Task: among 14 films that contain aluminium, find one with an ionisation energy of 6.897 eV, within 0.100 eV. Method: revPBE. Program: SIESTA 5.4.2. One candidate per run. The structures used here come from a relaxation with PBE. That step came first.

The band gap of every candidate is known from earlier calculations:

```
candidate          crystal structure    film  band gap (eV)
NbAlO4(100)                     C2/m  17.5 Å          3.144
Al4InSb5(11-20)                  R3m   8.9 Å          0.867
LiAlO2(11-20)                   R-3m   7.1 Å          3.387
CaAl2SiPb(11-20)                P3m1   8.7 Å          0.232
ScAlMgO4(11-20)                  R3m   4.9 Å          3.571
Al4GaAs2P3(100)                 Imm2   5.9 Å          0.406
Al2GaAs3(100)                  I-4m2   4.1 Å          1.909
Al4SbAsP2(11-20)                 R3m  10.1 Å          0.465
Sc2AlN3(001)                    Immm  13.9 Å          0.722
AlGaIn2Sb4(11-20)                R3m   9.1 Å          0.915
AlGaO3(100)                     C2/m  15.7 Å          2.642
Al2O3(0001)                     R-3c   6.6 Å          5.034
Al2Ga3P5(11-20)                  R3m   7.8 Å          1.388
BaAl2Si2(010)                   Pnma   8.5 Å          0.470
```

Earlier data on films that contain aluminium: band gap and ionisation energy mostly rise together. So a larger band gap points to a higher ionisation energy. This guides the selection.

Al2GaAs3(100) is calculated first. The ionisation energy is 5.294 eV. The last result is too low, so the search moves to a larger band gap. ScAlMgO4(11-20) (3.571 eV) gives 5.140 eV. This step went away from the target, although the rule of thumb said otherwise. So the band gap does not explain everything. ScAlMgO4(11-20) is set aside, and the search continues. To raise the value, we pick a crystal with a larger band gap, Al2O3(0001) at 5.034 eV. It gives 6.869 eV. This is the crystal we were looking for. No further candidate is needed.